Here the task is to pick, out of 11 crystals that contain niobium, one whose density of states near the Fermi level is 0.48 states/eV per atom, within 0.04 states/eV per atom. Each candidate is run separately with PBEsol in the unnamed code. The table below lists the volume per atom of each candidate, as known from earlier calculations.

| candidate | structure | volume per atom (Å³) |
|---|---|---|
| TiNb2Re | P2/m | 16.2 |
| Nb7Mo | I4/mmm | 17.2 |
| Hf3NbN4 | Pmmm | 11.2 |
| NbSi2 | I4/mmm | 14.5 |
| Hf2NbN | Cmmm | 16.0 |
| TiTa2NbGe4 | I-4m2 | 17.4 |
| Ti3NbCN3 | R3m | 9.8 |
| TaNb3C2N2 | I4/mmm | 10.7 |
| NbMoN2 | P-3m1 | 10.2 |
| TiTaNbRu3 | P4mm | 15.1 |
| HfNb2 | P-3m1 | 18.6 |

Among crystals that contain niobium, a larger volume per atom mostly goes with a higher density of states near the Fermi level, at least in earlier results. That is a useful guide here.

1. I began with NbMoN2 and got a density of states near the Fermi level of 0.38 states/eV per atom.
2. That is too low, so a crystal with a larger volume per atom comes next: Hf3NbN4, whose volume per atom is 11.2 Å³. It gives 0.32 states/eV per atom.
3. That moved away from the target for Hf3NbN4, so the rule based on volume per atom clearly has limits. With the last result too low, NbSi2 follows (volume per atom 14.5 Å³, which is larger), and it gives 0.31 states/eV per atom.
4. Against expectation, NbSi2 lands further from the target, which shows that volume per atom isn't the only factor. Since the result is below the target, I picked Hf2NbN, with a larger volume per atom of 16.0 Å³, and got 0.50 states/eV per atom.

This one is within tolerance: Hf2NbN at 0.50 states/eV per atom. That makes four runs in all.